Among 8 sheets that contain selenium, I look for an electron affinity of 4.798 eV within 0.050 eV. Each candidate is calculated in turn with r2SCAN+D3(BJ) in GPAW 26.7.0. The structures used here had been relaxed beforehand with PBE+D3(BJ), a different method. The band gap of each candidate is known from earlier calculations and is listed in the table below.

```
candidate                  form  band gap (eV)
Bi2Se3             single layer            1.3
Bi2Te2Se               2 layers            0.7
GaSe                   3 layers            1.7
SnSe2                  2 layers            0.9
GeSnSe4                3 layers            0.2
GeSn2Se6           single layer            0.6
BiSbTeSe2  parallel, Se over Te            0.8
HgSnSe2            single layer            1.6
```

For sheets that contain selenium, earlier results indicate that the electron affinity is mostly smaller where the band gap is larger. This guides my choice.

The first candidate is SnSe2, for which I obtain 5.339 eV. Since the value is too high, the next candidate should have a larger band gap. I take Bi2Se3 (1.3 eV), which yields 4.935 eV. With the result above the target, I move to HgSnSe2, whose band gap of 1.6 eV is larger. The calculation gives 4.201 eV. I conclude the search after three runs without finding the wanted crystal. The search rule, together with the computed values, places the required band gap between 1.3 eV and 1.6 eV, and none of the candidates not yet tried lies there. Of all results, the value for Bi2Se3, 4.935 eV, came closest.